The goal is a mean nearest-neighbour distance of 2.0807 Å, within 0.0200 Å, among 12 crystals of space group Pnma that contain oxygen. The candidates are calculated one by one with MACE-MPA-0 in MACE.

We already have the mean atomic mass for all candidates, and it is listed here.

```
candidate	mean atomic mass (u)
CdSnO3	55.82
MgSiO3	20.08
ZnIn2O4	51.29
LaScO3	46.37
Ti2O3	28.75
BeAl2O4	18.14
MgGeO3	28.99
SrCaO2	39.92
MgSnO3	38.20
SrHgO2	80.05
GdScO3	50.04
BiFeO3	62.56
```

To pick candidates, we rely on what earlier results for crystals of space group Pnma that contain oxygen show: those with a higher mean atomic mass mostly also have a larger mean nearest-neighbour distance. The first candidate is GdScO3, and its mean nearest-neighbour distance comes out as 2.1394 Å. Because the result is too high, we choose SrCaO2 next, whose mean atomic mass of 39.92 u is lower. Its value is 2.3757 Å. Contrary to the rule of thumb, SrCaO2 takes us further from the target, which shows that the mean atomic mass alone does not decide the outcome. We carry on from here. Because the result is too high, we choose MgSiO3 next, whose mean atomic mass of 20.08 u is lower. Its value is 1.8539 Å. Drawing a straight line through the two latest results suggests a mean atomic mass of roughly 28.70 u. The closest remaining crystal is Ti2O3, at 28.75 u, which yields 2.0774 Å. This is the crystal we were looking for, so the search ends here, after four runs.